Matching a set minimum direct gap within a group of crystals that contain hafnium

We search 11 crystals that contain hafnium for a minimum direct gap of 5.7 eV, within 0.1 eV. Each candidate needs its own calculation. These use SCAN in VASP 6.6.1. The crystal structures were relaxed beforehand with LDA.

For all candidates, the mean atomic mass is known in advance. It is listed below.

| candidate | structure | mean atomic mass (u) |
|---|---|---|
| Zr3HfO8 | Pmm2 | 48.3 |
| HfTi2Pb3O9 | Cmmm | 69.3 |
| HfTiO4 | I-4m2 | 48.4 |
| HfGeO4 | Cmmm | 52.5 |
| Ba2HfTiO6 | P4/mmm | 59.7 |
| Y4ZrHfSi2O14 | Cm | 41.2 |
| KLaHf2O6 | P4/mmm | 63.1 |
| CaHfO2F2 | R3m | 48.1 |
| HfSi2O6 | C222 | 36.7 |
| Hf3SnO8 | P3m1 | 65.2 |
| ZrHfIn4Si2O14 | Cm | 45.9 |

Earlier data on crystals that contain hafnium help here. In these, the minimum direct gap is mostly smaller where the mean atomic mass is higher. This tells us which candidate to try.

First comes Y4ZrHfSi2O14. The calculated minimum direct gap is 5.3 eV.

The result is below the target. The next candidate should have a lower mean atomic mass. We take HfSi2O6, whose mean atomic mass is 36.7 u. It gives 5.7 eV.

The tolerance is met. We have found the crystal we were looking for.